Strain along [100] under uniaxial stress as a control on the transverse strain of ZnAuP3 (C2/m)

We ask at which strain along [100] under uniaxial stress the transverse strain of ZnAuP3 (C2/m) reaches -0.8 %, within 0.1 %, and answer this with PBEsol calculations in VASP. Calculations are available only at the following settings: -3, -1.5, +1.5 and +3 %.

The search opens with a run at +1.5 %, which gives -0.4 %.
The current value is too high, and the physics offers a clear guide here: a crystal that is stretched in one direction usually shrinks across it. Following this, the search turns to +3 %, where the value is -0.7 %.
The value falls within the tolerance, and the search stops here, having used two runs.